### A crystal with a target bulk modulus among crystals of space group C2/c

The question is which of 8 crystals of space group C2/c has a bulk modulus within 4.00 GPa of 174.30 GPa. Calculations with r2SCAN in the unnamed plane-wave code are made for one candidate after another. The candidates are listed below together with their volume per atom. Each value is taken from earlier calculations.

```
candidate	volume per atom (Å³)
YNbO4	12.307
Ga2GeO5	11.028
ScBiS2	24.751
BaCuAgO2	17.477
YScAlN3	11.610
Sc2GeO5	12.689
LaNbO4	13.987
Ca2In2O5	13.689
```

Earlier results for crystals of space group C2/c show that those with a larger volume per atom mostly have a lower bulk modulus. This guides the choice of candidates. BaCuAgO2 is calculated first. The result is 69.18 GPa. Being below the target, this calls for a candidate with a smaller volume per atom. Ga2GeO5, at 11.028 Å³, gives 176.58 GPa. This value is within the tolerance. The search thus ends after two runs with this crystal.